For V3B4 (Immm), the biaxial strain in the (010) plane is sought at which the volume per atom equals 8.33 Å³, within 0.02 Å³. Calculations with r2SCAN, carried out in VASP, provide the answer. The available settings are restricted to -2, -1, 0, +1 and +2 %, and no intermediate values can be computed.

A first calculation at 0 % yields 8.46 Å³.

The next run uses -2 % and gives 8.22 Å³. This setting was chosen because the value so far was too high, and stretching a crystal usually gives it more volume.

A straight line through the last two runs reaches the target at about -1.1 %. The nearest available setting is -1 %, which gives 8.34 Å³.

The deviation from the target is within the tolerance, and the search ends here.